The longitudinal speed of sound of 16 crystals of space group P-6m2 is calculated one candidate at a time, with PBEsol in Quantum ESPRESSO, until one reaches 6.7 km/s within 0.2 km/s.

The table gives the mean nearest-neighbour distance of every candidate from earlier calculations.

```
candidate  mean nearest-neighbour distance (Å)
Ca3SeS2                                  2.840
Ta2NbCN2                                 2.216
TiNbN2                                   2.143
CaScSiH                                  2.356
Nb3MoN4                                  2.174
Cs3BrCl2                                 3.473
Ta2VN3                                   2.149
Ta2NbN3                                  2.211
Os7Re                                    2.668
Zr3MoN4                                  2.216
BaLiAs                                   2.872
KSr2AsBr2                                3.166
TaW2N3                                   2.189
NiRu3                                    2.569
ScV2BrN2                                 2.087
Ca3Te2Se                                 3.071
```

The choice is guided by earlier results for crystals of space group P-6m2: a larger mean nearest-neighbour distance usually comes with a lower longitudinal speed of sound.

First candidate: Nb3MoN4. Its longitudinal speed of sound comes out as 8.3 km/s. The value lies above the target, so NiRu3 is chosen for its larger mean nearest-neighbour distance, 2.569 Å. It yields 6.7 km/s. This is within the tolerance, and the search stops at this crystal after two runs.